We search 9 crystals that contain gallium for an effective hole mass of 0.376 mₑ within 0.050 mₑ, running PBEsol in Quantum ESPRESSO 7.5 on one candidate after another. The structures are relaxed with PBE first and then used as they are.

We already know the minimum direct gap of each candidate from earlier calculations, listed here.

<table>
<tr><th>candidate</th><th>structure</th><th>minimum direct gap (eV)</th></tr>
<tr><td>Al2Ga3InP6</td><td>Pm</td><td>1.41</td></tr>
<tr><td>Sc2GaInN4</td><td>P3m1</td><td>1.30</td></tr>
<tr><td>ScAl2GaN4</td><td>Cm</td><td>3.09</td></tr>
<tr><td>GaInBN3</td><td>P3m1</td><td>0.74</td></tr>
<tr><td>Ga3As2P</td><td>P3m1</td><td>0.45</td></tr>
<tr><td>YGaN2</td><td>P-4m2</td><td>1.61</td></tr>
<tr><td>Al2GaBN4</td><td>P3m1</td><td>3.33</td></tr>
<tr><td>InGaZnO4</td><td>R3m</td><td>1.03</td></tr>
<tr><td>YScGaN3</td><td>P3m1</td><td>1.77</td></tr>
</table>

Among crystals that contain gallium, those with a larger minimum direct gap mostly have a larger effective hole mass, according to earlier results. We use this to choose the next candidate.

First, ScAl2GaN4 yields 1.686 mₑ. Too high. The next choice is GaInBN3, with a smaller minimum direct gap of 0.74 eV, and it returns 0.387 mₑ. That value meets the target, which identifies this crystal and ends the search.